Task: find, among 11 crystals that contain indium, a crystal whose band gap is 0.732 eV (tolerance 0.080 eV). Method: PBEsol+D3(BJ), program: GPAW, one candidate per run. The structures used here are those relaxed with LDA.

Known in advance for every candidate: the mean atomic mass.

```
candidate    structure  mean atomic mass (u)
GaIn5P6             Pm                    69
In2CuGeO6        P-6m2                    46
GaInAg2Te4        Fmm2                   114
GaInO3             R-3                    47
GaInN2            P3m1                    53
In2SiGeO7           Cm                    40
GaIn5As3P3          Pm                    80
AlGaIn4P3N3       P3m1                    58
In5As4P            I-4                    90
GaInCu2O4         P2/m                    47
InAlN2            P3m1                    42
```

In earlier results for crystals that contain indium, the mean atomic mass and the band gap mostly move in opposite directions: a higher mean atomic mass, a smaller band gap. This trend guides the search among the candidates.

The search begins with GaIn5As3P3, which gives 0.244 eV.

Too low. Next is a crystal with a lower mean atomic mass, namely GaIn5P6 (69 u), which gives 0.728 eV.

This is the crystal that was looked for. The search took two runs.